**Adjusting the pressure to reach a set median optical transition energy in CS2 (Cmce)**

We sought the pressure at which the median optical transition energy of CS2 (Cmce) reaches 7.009 eV to within 0.003 eV, using HSE06+BSE calculations in VASP. Structural relaxation had been performed separately, using HSE06+D3, before the properties were calculated. Runs are available at 0, 0.5, 1 and 2 GPa and at no other settings.

The search started at 0 GPa, where the value obtained was 7.111 eV.

An extreme setting was used for the first run, and its value exceeded the target. The remaining candidates therefore all lay to one side of it. Moving to 1 GPa gave 7.010 eV.

With this value inside the tolerance, the search was concluded.